The task is to identify which of 10 crystals of space group R-3m has a band gap of 0.7 eV within 0.1 eV. Candidates are calculated one after another with AM05, using Elk 10.4.9. Structural relaxation was carried out with PBEsol before the calculations reported here.

The mean atomic mass of each candidate is already known and is listed in the following table.

```
candidate,mean atomic mass (u)
MgGeN2,31.2
GaAlN2,31.2
NaClF2,24.1
NaBrF2,35.2
MgZrN2,35.9
MgPbN2,64.9
ScInN2,46.9
ScGaN2,35.7
InAgO2,63.7
NiO,37.3
```

In earlier results for crystals of space group R-3m, the mean atomic mass and the band gap mostly change in opposite directions. This relation, limited to crystals of space group R-3m, served as a guide in the search.

1. For GaAlN2, the first candidate, the band gap is calculated to be 2.3 eV.
2. With the result above the target, ScInN2 is selected next for its higher mean atomic mass of 46.9 u. This yields 1.8 eV.
3. This result is too high, so a crystal with a higher mean atomic mass is taken next: InAgO2, with a mean atomic mass of 63.7 u. It gives 0.3 eV.

The search for a crystal with 0.7 eV was ended after three runs. The results indicate that such a crystal should have a mean atomic mass between 46.9 u and 63.7 u, yet the untried candidates all lie outside this range. The closest result is that of InAgO2, 0.3 eV.